**Matching a wanted volume per atom across crystals that contain oxygen**

Among 12 crystals that contain oxygen, the aim is to find a crystal with a volume per atom of 9.187 Å³, within 0.500 Å³. Each candidate is calculated in turn, using HISS in the unnamed code. The following table lists the known mean atomic mass of each candidate.

```
candidate          structure  mean atomic mass (u)
AlGa2Au3O6              C2/m                    71
CaSiO3      cubic perovskite                    23
Cd2SiO4               I4/mmm                    45
LuGaO3                  R-3c                    59
LaGaO3                  R-3c                    51
La4SnPb3O4              I4mm                   113
NiO                     R-3m                    37
AlGa2Ag3O6              C2/m                    49
Ba2TaFeO6              Fm-3m                    61
LiNbO3                   R3c                    30
LaSbO3                   R3m                    62
WO2                   rutile                    72
```

For crystals that contain oxygen, a higher mean atomic mass has mostly been found together with a larger volume per atom in earlier results. The search uses this to decide which candidate to calculate next. The first calculation, for WO2, yields 10.760 Å³. This is too high, so the next candidate should have a lower mean atomic mass. The choice is LaSbO3, whose mean atomic mass is 62 u, and it gives 20.717 Å³. Here the rule of thumb fails: LaSbO3 moves the result away from the target, showing that the mean atomic mass alone does not determine it. The workflow continues with another candidate. With the last result too high, CaSiO3 is chosen next for its lower mean atomic mass of 23 u. Its calculation gives 8.965 Å³. This crystal is therefore the one the search was looking for, and the search ends after three runs.